This section describes a search for the share of Ge replaced by Hf that brings the density of Si3Ge3N8 (Imm2) to 7.6 g/cm³, within 0.1 g/cm³. All runs use PBE in GPAW 26.7.0. The set of admissible settings is restricted to 0, 33.3, 66.7 and 100 %.

A first calculation is carried out at 33.3 %. It gives 6.1 g/cm³.

The result lies below the target. To establish which way the value moves, a further run is made at 100 %. It yields 7.6 g/cm³.

The result matches the target within the tolerance, and the workflow stops after two runs.